Setting the maximum zone-centre phonon frequency without LO shift of Al2AsP (P-4m2) by means of strain along [001] under uniaxial stress

This section looks for the strain along [001] under uniaxial stress that gives Al2AsP (P-4m2) a maximum zone-centre phonon frequency without LO shift of 417 cm⁻¹, within 1 cm⁻¹. All runs use PBE+D3(BJ) in VASP. Calculations are available only at -3, -1.5, 0, +1.5 and +3 %.

Run 1 is at 0 % and gives 421 cm⁻¹.

This is above the target. A second point is needed to see the trend. At +1.5 % the value is 417 cm⁻¹.

The target of 417 cm⁻¹ is reached within the tolerance. The search ends after two runs.